Out of 13 films with (001) faces that contain oxygen, which one has an electron affinity of 1.72 eV, to within 0.20 eV? I calculated the candidates one by one with PBE in SIESTA.

Here is the band gap for each candidate, taken from earlier calculations:

```
candidate,crystal structure,film,band gap (eV)
VMnO4(001),P2_1/c,4.9 Å,0.87
HfO2(001),rutile,11.3 Å,3.52
GeSnO4(001),P2_1/c,5.1 Å,0.93
ZrTiO4(001),P2/c,5.1 Å,2.95
TiO2(001),–,"7 Å, O at the surface",1.62
Na4IrO4(001),I4/m,4.8 Å,0.76
Ta2ZnO6(001),C2,5.8 Å,3.86
SrCuO2(001),Cmcm,8.0 Å,0.54
YNbO4(001),P2/c,8.0 Å,3.45
ScAlO3(001),C2/m,11.5 Å,3.40
Ta3In3Se4O8(001),–,"8 Å, Se at the surface",0.39
SiGeO4(001),P2_1,7.1 Å,2.74
Ge2Sn3O10(001),–,"8 Å, Ge at the surface",0.32
```

Earlier results show that, for films with (001) faces that contain oxygen, those with a larger band gap mostly have a smaller electron affinity. The choice of candidates follows this.

First up is ZrTiO4(001), and its electron affinity is 3.02 eV.

The value is above the target. A crystal with a larger band gap is needed, so I took Ta2ZnO6(001) (band gap of 3.86 eV), and it gives 1.89 eV.

That is within tolerance, so this crystal is the answer to the search.